Target: density of Na2BrF (Pmmn) at 2.992 g/cm³ ± 0.004 g/cm³. Variable: biaxial strain in the (100) plane. Method CHGNet 0.3.0, program the chgnet package. Runs are available only at -2.4, -1.6, -0.8 and 0 %.

First run at 0 % gives 2.933 g/cm³.

−1.6 % was chosen next because stretching a crystal usually lowers its density and the value so far is too low. It gives 2.990 g/cm³.

That meets the tolerance. No further runs needed.